Among 10 crystals that contain lead, I look for one with an effective electron mass of 0.31 mₑ, allowing 0.02 mₑ either way. Each candidate is calculated separately with rVV10 in the unnamed code. The following table lists the band gap for every candidate, as known from earlier calculations.

```
candidate  structure  band gap (eV)
Pb3SO6          Cmcm          2.445
HgPbS2          P3m1          0.516
NbPb2SbO6       Pmm2          0.631
ZnPb2Br6      I4/mmm          1.046
Pb3SeO6         Cmcm          1.676
ZnPbS2        P6_3mc          0.798
PbBr2         P6_3mc          2.241
ZnPbTe2       P6_3mc          0.415
Ge4PbTe4S        R3m          0.709
ZnPbSe2       P6_3mc          0.555
```

Within crystals that contain lead, the earlier data show that a larger band gap usually means a larger effective electron mass. This guides which crystal I look at next. I begin the search with Pb3SO6 and obtain an effective electron mass of 0.75 mₑ. To bring the value down, I go to a crystal with a smaller band gap: ZnPbS2 (0.798 eV). It gives 0.31 mₑ. This crystal meets the requirement, so no further candidates need to be checked.